We are given 13 crystals of three elements and wish to find one whose density lies within 0.400 g/cm³ of 6.027 g/cm³. The density is computed for a single candidate at a time, with PBE in Quantum ESPRESSO 7.5.

For every candidate the mean atomic mass is known beforehand, as listed here.

```
candidate         structure  mean atomic mass (u)
K2PtH6                Fm-3m                  31.0
Sr2Co2O5             P4/mmm                  41.5
Y4P3N                 Pm-3m                  57.8
AlIn5N6                P3m1                  57.1
Li2Pd7Pt7                Cm                 132.8
Ta2NbRu3             P4/mmm                 126.3
CaZrO3                 P4mm                  35.9
RbZnF3     cubic perovskite                  41.6
W3Mo5N8                  Cm                  71.5
MgCN2                  R-3m                  16.1
LiGaO2             P4_12_12                  27.2
In3SbAs2              I-4m2                 102.7
Nb2MoN3               P-6m2                  54.0
```

Previous results for crystals of three elements suggest that a higher mean atomic mass generally accompanies a higher density. The choice of candidate is guided by this. The first candidate is K2PtH6, whose density comes out at 3.378 g/cm³. The result is below the target. The next candidate should have a higher mean atomic mass, and AlIn5N6, at 57.1 u, gives 6.285 g/cm³. So this is the crystal we were seeking, and no further candidates need be examined.